The aim here is to find the biaxial strain in the (001) plane for which Rh (fcc) has a c-axis product of resistivity and mean free path of 3.127 ×10⁻¹⁶ Ω m², within 0.010 ×10⁻¹⁶ Ω m², using r2SCAN calculations in the unnamed plane-wave code. Runs are limited to -1.6, -0.8, +0.8 and +1.6 %, and no intermediate settings are available.

We begin at -1.6 %, which gives 3.057 ×10⁻¹⁶ Ω m². A value that is too low at the outermost setting leaves only one direction for the search. The next run therefore used +0.8 %, and the value obtained was 3.254 ×10⁻¹⁶ Ω m². A linear estimate from the last two results places the target near -0.75 %. We therefore run at -0.8 %, the closest available setting, and obtain 3.124 ×10⁻¹⁶ Ω m². This agrees with the target of 3.127 ×10⁻¹⁶ Ω m² within the tolerance, and the search ends after three runs.